I want to know at which share of Se replaced by S the effective electron mass of YCuSeO (P4/nmm) comes to 0.300 mₑ, within 0.004 mₑ. To find out, I run HSE06 calculations in the unnamed code. For this question, I am limited to 0, 25, 50, 75 and 100 %.

A run at 25 % comes first, and it yields 0.285 mₑ. The value is too low. With only one run I cannot tell in which direction to move, so I try 75 % next and obtain 0.327 mₑ. The linear estimate from the last two runs puts the target at about 43 %. The nearest setting I can use is 50 %, and there I get 0.302 mₑ. This is within the tolerance, so the search ends here.